Here is how I searched 10 crystals that contain lead for an effective electron mass of 0.273 mₑ, within 0.020 mₑ. The runs used rev-vdW-DF2 in VASP, one candidate at a time. Below is what earlier calculations give for the minimum direct gap of each candidate.

```
candidate	minimum direct gap (eV)
MgPb3O4 (I4mm)	2.2
NbPb2BiO6 (Pmm2)	1.6
PbTe (Cmcm)	0.9
Pb2TeSe (Pmn2_1)	0.5
SnPbO2 (Cmc2_1)	1.7
SnPbBr4 (C2/m)	2.1
InPb2PO6 (Pmm2)	1.3
PbO (Pbcm)	2.2
Pb2SeS (Amm2)	0.9
HgPb2I6 (P3m1)	1.5
```

I chose by minimum direct gap. In earlier results for crystals that contain lead, crystals with a larger minimum direct gap mostly have a larger effective electron mass.

1. First up was SnPbBr4. The result was 0.421 mₑ.
2. The result was above the target. So I went to a smaller minimum direct gap and chose SnPbO2 (1.7 eV). That gave 0.280 mₑ.

That matches 0.273 mₑ within the tolerance. This is the one. It took two runs.